### Finding the thickness of a film with (0001) faces that gives SiO2 (P3_221) the wanted electron affinity

This search looks for the thickness of a film with (0001) faces at which the electron affinity of SiO2 (P3_221) hits 4.928 eV to within 0.008 eV, using LDA as implemented in Quantum ESPRESSO. We did not relax the structures again here. They come from an earlier relaxation with PBEsol. The setup allows runs at 5.4, 9.1, 12.7 and 16.3 Å and at nothing in between.

At 12.7 Å the result is 4.953 eV. Too high, but one point says nothing about the direction. A second run at 16.3 Å gives 4.925 eV. This is within the tolerance, and the search is complete after two runs.